Sought here is the pressure that gives GeBi2Te2S2 (I-4m2) a lattice parameter a of 5.6079 Å within 0.0100 Å. The values come from LDA in CP2K. Runs are possible only at 0, 2, 4, 6 and 8 GPa.

At 0 GPa, the first run gives 5.8122 Å. So far the result is too high. Because pressure usually shortens the lattice parameters, the search turns to 4 GPa. The run there gives 5.6965 Å. Following a straight line through the last two runs leads to about 7.1 GPa. At 8 GPa, nearest to that, the result is 5.6066 Å. This falls within the tolerance, so the search for 5.6079 Å ends with three runs.